# Searching crystals of space group I4/mmm that contain lanthanum for a target density of states near the Fermi level

Among 11 crystals of space group I4/mmm that contain lanthanum, we look for a density of states near the Fermi level of 2.059 states/eV per atom within 0.020 states/eV per atom. Candidates are run one after another with r2SCAN in GPAW.

Earlier calculations give the mean nearest-neighbour distance of each candidate, listed below.

<table>
<tr><th>candidate</th><th>mean nearest-neighbour distance (Å)</th></tr>
<tr><td>LaPd2As2</td><td>2.6910</td></tr>
<tr><td>LaRh2B2C</td><td>1.9509</td></tr>
<tr><td>LaAl4</td><td>2.7553</td></tr>
<tr><td>LaNi2Ge2</td><td>2.5475</td></tr>
<tr><td>LaC2</td><td>1.7399</td></tr>
<tr><td>LaNi2P2</td><td>2.4556</td></tr>
<tr><td>La</td><td>3.6681</td></tr>
<tr><td>LaPt2B2C</td><td>1.9621</td></tr>
<tr><td>LaRh2Ge2</td><td>2.6273</td></tr>
<tr><td>LaRu2P2</td><td>2.5097</td></tr>
<tr><td>LaCo2B2</td><td>2.1980</td></tr>
</table>

Earlier results for crystals of space group I4/mmm that contain lanthanum show that those with a larger mean nearest-neighbour distance mostly have a higher density of states near the Fermi level. This guides the choice of candidates.

The first candidate is LaNi2Ge2, with a density of states near the Fermi level of 0.777 states/eV per atom. Too low. Moving to a larger mean nearest-neighbour distance, we try La (3.6681 Å) and get 2.071 states/eV per atom. This crystal is the one sought, so the search ends after two runs.